## Screening crystals that contain antimony by maximum zone-centre phonon frequency without LO shift

The question is which of 13 crystals that contain antimony has a maximum zone-centre phonon frequency without LO shift of 196.8 cm⁻¹, within 20.0 cm⁻¹. The maximum zone-centre phonon frequency without LO shift is calculated with PET-OMAD-S in UPET, one candidate at a time.

For every candidate, the mean atomic mass is known in advance:

| candidate | structure | mean atomic mass (u) |
|---|---|---|
| Al5SbAs4 | Imm2 | 56 |
| Ga4InSb3As2 | R3m | 91 |
| Al4SbAs3 | R3m | 57 |
| Al2Ga2SbN3 | Pm | 45 |
| Sc3SbTe5Se | Cm | 97 |
| Al2GaSb2As | I-4m2 | 74 |
| Ga2SbP | R3m | 73 |
| GaBSbP3 | P3m1 | 49 |
| Ga2In2SbP3 | Amm2 | 73 |
| GaAuPdSb | P3m1 | 124 |
| AlIn3Sb3P | P3m1 | 96 |
| NaAg2SbS4 | I-42m | 61 |
| GaInSbP | Pmm2 | 84 |

The choice of candidates rests on earlier results for crystals that contain antimony: those with a higher mean atomic mass mostly have a lower maximum zone-centre phonon frequency without LO shift.

I started with AlIn3Sb3P. Its maximum zone-centre phonon frequency without LO shift comes out as 307.6 cm⁻¹. The result is above the target, so I took GaAuPdSb, with a higher mean atomic mass of 124 u. It gives 198.7 cm⁻¹. This crystal is the one being sought, so the search ends after two runs.